Screening of films that contain tellurium for a target ionisation energy

Using GPAW and HSE06@PBE, the ionisation energy of 13 films that contain tellurium is calculated one candidate at a time until a value of 6.31 eV within 0.04 eV is found. All structures had previously been relaxed using PBE. For each candidate, the band gap has been obtained in earlier calculations. The values are as follows.

| candidate | crystal structure | film | band gap (eV) |
|---|---|---|---|
| Zn4TeS3(10-10) | – | 13 Å, Te at the surface | 1.5 |
| Pb2TeS(11-20) | R-3m | 8.9 Å | 1.8 |
| K6Au6Ge3Te4Se8(010) | – | 10 Å, Te at the surface | 2.0 |
| SnPbTe2(110) | P4/mmm | 19.4 Å | 1.0 |
| Mg2TeSe(001) | – | 12 Å, Se at the surface | 1.7 |
| ZnBeTeS(11-20) | R3m | 5.9 Å | 2.2 |
| Mg2ZnTe2S(11-20) | P3m1 | 4.3 Å | 3.3 |
| MgCdTe2(11-20) | R3m | 7.0 Å | 2.5 |
| TlAgTe(010) | Pnma | 7.4 Å | 1.5 |
| As2Te3(100) | C2/m | 20.9 Å | 0.9 |
| AgInTe2(110) | I-42d | 7.0 Å | 1.7 |
| ZnCdTe2(11-20) | R3m | 9.0 Å | 2.2 |
| Cd3TeSeS(010) | Imm2 | 8.8 Å | 1.8 |

A trend is known from earlier results for films that contain tellurium: a larger band gap mostly goes with a higher ionisation energy. It is applied here to guide the choice.

1. The search starts with ZnCdTe2(11-20), which gives 5.75 eV.
2. A larger band gap is sought because the last value is too low. The candidate MgCdTe2(11-20) (2.5 eV) is taken and gives 5.94 eV.
3. A straight line through the last two results puts the target at a band gap of about 3.1 eV. Of the remaining candidates, Mg2ZnTe2S(11-20) comes nearest (3.3 eV) and gives 6.34 eV.

This is the crystal that was looked for. The search is concluded after three runs.